## On locating a prescribed heat capacity at 300 K among crystals that contain aluminium

Among 9 crystals that contain aluminium, a crystal is sought whose heat capacity at 300 K is 17.9 J/(K·mol of atoms), to within 0.2 J/(K·mol of atoms). For this purpose the heat capacity at 300 K is calculated candidate by candidate with PBEsol using VASP.

Earlier calculations provide the mean nearest-neighbour distance for every candidate. These values are collected in the following table.

| candidate | mean nearest-neighbour distance (Å) |
|---|---|
| AlIn2Sb3 (P3m1) | 2.74 |
| Al3AsP2 (P3m1) | 2.38 |
| AlCuSe2 (I-42d) | 2.40 |
| InAlN2 (P3m1) | 1.95 |
| Al3GaO6 (R3) | 1.87 |
| Al2CuPt (P-6m2) | 2.57 |
| Al2InSb3 (Imm2) | 2.69 |
| Al2CuAg (R3m) | 2.62 |
| Li4Al4Si3Ge (P-43m) | 2.56 |

Among crystals that contain aluminium, earlier results indicate that the heat capacity at 300 K is mostly higher where the mean nearest-neighbour distance is larger. The candidates are selected with this in mind.

The search begins with AlIn2Sb3, and its heat capacity at 300 K is found to be 23.8 J/(K·mol of atoms). Since the value exceeds the target, a candidate with a smaller mean nearest-neighbour distance is chosen, namely InAlN2 (1.95 Å). The calculation yields 17.9 J/(K·mol of atoms). The result lies within the tolerance of the target, so this is the crystal that was looked for, and the search is concluded after two runs.